At what biaxial strain in the (0001) plane does the mean nearest-neighbour distance of Ag2O (CdI2 type) come to 2.3012 Å, within 0.0006 Å? Calculations with PBEsol in VASP 6.6.1 will settle this. The calculations are limited to a fixed set of settings, namely 0, +1.5, +3 and +4.5 %, and no values in between are available.

The first calculation is done at 0 %. It gives 2.2940 Å.

The value so far is too low. Since stretching a crystal usually moves its atoms apart, the next setting should lie on the side this indicates, and so we take +3 %, which gives 2.3015 Å.

The result is close enough to the target of 2.3012 Å, and no further runs are needed.